The question: at which share of Mg replaced by Cd does the lattice parameter c of Mg5ZnO6 (C2/m) reach 6.3375 Å, within 0.0300 Å? Calculations with PBE in GPAW answer it. Runs are available only at 0, 40, 60, 80 and 100 %.

We begin at 80 %. The result is 6.5668 Å.

Too high so far. We cannot yet tell which way to move. The second run, at 100 %, yields 6.6596 Å.

By a linear estimate, the target lies at about 31 %. The nearest setting available is 40 %, which yields 6.3567 Å.

The result is close enough to 6.3375 Å. The search is complete after three runs.